The question was which of these 13 crystals that contain gallium reaches a band gap of 0.64 eV, give or take 0.09 eV. I worked through them one by one with PW91 in SIESTA. The crystal structures I started from were relaxed with PBE. I already had the mean atomic mass for all of them:

| candidate | structure | mean atomic mass (u) |
|---|---|---|
| Sc3AlGaN5 | Imm2 | 30.2 |
| Sc2GaFe3 | P6_3/mmc | 54.5 |
| AlGa4As5 | Cm | 68.0 |
| GaInO3 | R3c | 46.5 |
| LaScGaN3 | P3m1 | 49.3 |
| GaIn3As4 | Cm | 89.2 |
| GaAlN2 | P3m1 | 31.2 |
| GaTlTeSe | P4/mbm | 120.2 |
| Zr2GaFe3 | P6_3/mmc | 70.0 |
| GaIn2Sb3 | Pm | 110.8 |
| AlGa5N6 | P31m | 38.3 |
| Mn2AlGa | Pmmm | 51.6 |
| GaInO3 | R3 | 46.5 |

The choice was guided by earlier results on crystals that contain gallium: those with a higher mean atomic mass mostly have a smaller band gap. I started with GaInO3 (R3), whose band gap came out at 1.28 eV. Too high. Next I took AlGa4As5, whose mean atomic mass is higher (68.0 u), and got 0.46 eV. As the last result was too low, the search moved to a lower mean atomic mass and took Sc2GaFe3 (54.5 u), giving 0.00 eV. With Sc2GaFe3 I ended up further from the target, which the rule of thumb didn't predict. Other factors besides mean atomic mass must matter. I kept going. As the last result was too low, the search moved to a lower mean atomic mass and took LaScGaN3 (49.3 u), giving 0.69 eV. That makes this the crystal I was after, matching 0.64 eV closely enough.